This study searches 12 crystals of three elements for an elastic constant C44 of 74.8 GPa within 5.0 GPa. Each candidate is evaluated in turn with PBEsol as implemented in the unnamed plane-wave code. The table below gives the volume per atom of each candidate, taken from previous calculations.

| candidate | structure | volume per atom (Å³) |
|---|---|---|
| HgZnTe2 | R3m | 31.1 |
| TiNb2C3 | P-3m1 | 10.7 |
| AgSbS2 | R3m | 22.8 |
| In2AuPd2 | P3m1 | 18.9 |
| CuAg5Sn6 | P-3m1 | 21.7 |
| TiTaW2 | Heusler | 16.0 |
| Cd2TeSe | R-3m | 24.6 |
| InCuSe2 | P-4m2 | 24.1 |
| Rb3Cr2Cl9 | P6_3/mmc | 26.3 |
| NaSbTe2 | P3m1 | 38.2 |
| NbGaCo2 | P4/mmm | 12.5 |
| ScAgS2 | P3m1 | 20.1 |

The choice of candidates is guided by the observation, from earlier results for crystals of three elements, that a larger volume per atom tends to coincide with a lower elastic constant C44.

1. The first candidate, InCuSe2, gives an elastic constant C44 of 31.3 GPa.
2. Since the result lies below the target, the next candidate should have a smaller volume per atom. The choice is In2AuPd2 (18.9 Å³), giving 14.7 GPa.
3. The calculation for In2AuPd2 runs against the rule of thumb, moving away from the target, so the volume per atom cannot be the only guide. We continue with the remaining candidates. With the value too low, a smaller volume per atom is sought, and TiNb2C3 (10.7 Å³) is selected. It returns 234.0 GPa.
4. A straight line through the last two results places the target at a volume per atom of about 16.7 Å³. Of the remaining candidates, TiTaW2 (16.0 Å³) comes closest and gives 72.6 GPa.

This crystal therefore meets the criterion of 74.8 GPa, and the search concludes after four runs.